This section describes a search among 9 crystals that contain bismuth for a volume per atom of 14.537 Å³, allowing 0.800 Å³. Candidates are calculated one at a time with PBEsol in VASP.

Before the search begins, the mean atomic mass is known for all candidates. The values are listed below.

| candidate | structure | mean atomic mass (u) |
|---|---|---|
| ScGe2BiO6 | Amm2 | 49.5 |
| Sr4Au4Bi2AsP | Imm2 | 138.5 |
| Mg2VBiN4 | I-4m2 | 45.6 |
| BiSeCl | Pnma | 107.8 |
| CuHg2Bi | Heusler | 168.4 |
| KGe2BiO6 | I-42m | 48.9 |
| K4AgAuBiSb | Cm | 99.0 |
| Bi2Sb2Te3Se3 | C2/m | 128.1 |
| NaLiBi2Se4 | P4mm | 95.5 |

To guide the choice, we rely on earlier results for crystals that contain bismuth: in these, a higher mean atomic mass is mostly found together with a larger volume per atom.

Our first calculation is for Bi2Sb2Te3Se3, and the result is 30.144 Å³. The result lies above the target, and we therefore turn to a crystal with a lower mean atomic mass: Mg2VBiN4, whose mean atomic mass is 45.6 u. It gives 11.091 Å³. Drawing a straight line through the last two results, we expect the target near a mean atomic mass of 60.5 u. The closest remaining candidate is ScGe2BiO6 (49.5 u), which yields 14.403 Å³. The result agrees with the target within the tolerance, so the search ends with this crystal.